For GaInSbN (P3m1), we look for the biaxial strain in the (0001) plane that brings the density to 5.95 g/cm³, within 0.02 g/cm³. The runs are done with MACE-MPA-0 in MACE. Runs can only be done at -3, -2, -1 and 0 %. Nothing in between is available.

A first run at 0 % gives a value of 5.92 g/cm³. We know that stretching a crystal usually lowers its density. With the value so far too low, the next setting to try is -2 %. It gives 6.07 g/cm³. The runs at -2 % and 0 % fall on either side of the target. A run at -1 %, between the two, yields 6.00 g/cm³. No available setting meets the tolerance. The neighbours -1 % and 0 % bracket 5.95 g/cm³, and of these 0 % comes closest at 5.92 g/cm³. Linear interpolation puts the target near -0.4 %.

Below, the runs discussed above are listed in the sequence in which they were performed.

```
strain (%)  density (g/cm³)
0                      5.92
-2                     6.07
-1                     6.00
```